This search looks for the biaxial strain in the (0001) plane that gives WC (P6_3mc) a strain normal to the plane of -1.3 %, within 0.2 %. Each run is a calculation with r2SCAN in VASP. The calculations could be run only at -2, -1, +1 and +2 %.

The search begins at +2 %, which gives -2.5 %. So far the value is too low. Physics tells us that a crystal that is stretched in a plane usually gets thinner across it. That points the search toward +1 %. The run there gives -1.3 %. The search ends at +1 %, with a value of -1.3 %. It met the target after two runs.